## Selection among crystals that contain niobium by longitudinal speed of sound

The aim is to find, among 12 crystals that contain niobium, a crystal whose longitudinal speed of sound equals 7.5 km/s to within 0.1 km/s. Candidates are evaluated successively by PET-OMAD-S calculations with UPET 0.3.1. For each candidate, the mean nearest-neighbour distance has been determined in earlier calculations. These values are collected below.

```
candidate	mean nearest-neighbour distance (Å)
HfNbN2 (P-6m2)	2.211
Ta3Nb4N7 (C2/m)	2.163
TaNbVN3 (Amm2)	2.143
TiNb2CN2 (P3m1)	2.158
NbWSi2Ge2 (Amm2)	2.660
Ta3Nb2C5 (C2/m)	2.209
Zr3Hf2NbN6 (P3m1)	2.234
Nb3V3GaGe (R3)	2.518
TaNb2W3C5 (Cm)	2.160
Zr2Nb4C3 (P-3m1)	2.205
TaNbV4N6 (Amm2)	2.068
Nb2PtIrMo4 (Pm)	2.562
```

Within crystals that contain niobium, a larger mean nearest-neighbour distance has mostly been found together with a lower longitudinal speed of sound in previous results, and this observation informs which candidate is examined next. The search starts with Nb2PtIrMo4, which gives 5.4 km/s. The result being too low, the search proceeds to TaNbVN3, whose mean nearest-neighbour distance of 2.143 Å is smaller. It returns 7.5 km/s. With this result, the desired crystal has been found after two runs in total.